The question is which thickness of a film with (010) faces gives FeCo (Cmmm) a mean nearest-neighbour distance of 2.399 Å, within 0.002 Å. It was answered by calculations with PBEsol in Quantum ESPRESSO. Calculations are available only at the following settings: 4, 8, 11.9 and 15.9 Å.

The search begins at 8 Å, which gives 2.379 Å. The value is below the target. With only one point the direction is not yet known, so we tried 11.9 Å next and got 2.392 Å. That moved toward the target without reaching it. Going further, to 15.9 Å, gives 2.398 Å. The run at 15.9 Å gives 2.398 Å, which lies within tolerance of the target, so the search stops after three runs.